## Locating a required minimum direct gap among crystals that contain sulfur

Problem: 8 crystals that contain sulfur are candidates for a minimum direct gap of 1.682 eV, within 0.080 eV. We calculate them one by one with PBEsol+D3 in GPAW. All crystal structures had first been relaxed with PBEsol. The mean atomic mass of each candidate is already known:

```
candidate          mean atomic mass (u)
Li6SeS2 (I4/mmm)                  20.53
Zn6TeSe4S (P3m1)                  72.32
CdZnS2 (P3m1)                     60.48
AlGaIn2S6 (R3)                    51.87
MgZn3Se2S2 (Cmm2)                 55.31
MgCdS2 (P3m1)                     50.21
ZnSO4 (F-43m)                     26.91
K6SeS2 (I4/mmm)                   41.96
```

Earlier results for crystals that contain sulfur show mean atomic mass and minimum direct gap mostly moving in opposite directions: a higher mean atomic mass, a smaller minimum direct gap. The next candidate is chosen accordingly.

We start with AlGaIn2S6: 1.167 eV. Too low, so the next pick has a lower mean atomic mass: K6SeS2, 41.96 u, giving 2.257 eV. The last two results, on a straight line, meet the target at a mean atomic mass of about 47.19 u. Nearest among those left: MgCdS2, 50.21 u, giving 1.716 eV. This is the crystal sought, found after three runs.